The question is which biaxial strain in the (111) plane brings the minimum direct gap of Li2O (antifluorite) to 5.54 eV, within 0.02 eV. It is answered with WC in FLEUR MaX-R8.1. Before these calculations, all structures had been relaxed with r2SCAN. Values are available at -2, -1, 0, +1 and +2 %. Other settings have no entries.

At 0 %, the first run gives 5.41 eV. The result is below the target. A second run at +2 % shows the direction. It gives 5.12 eV.

Drawing a straight line through the last two results puts the target near −0.9 %. The closest setting we can use is −1 %. The result is 5.47 eV. By a straight line through the last two points, the target lies at about −1.6 %. Nearest setting: −2 %. Result: 5.54 eV. This is close enough to 5.54 eV. The search is complete.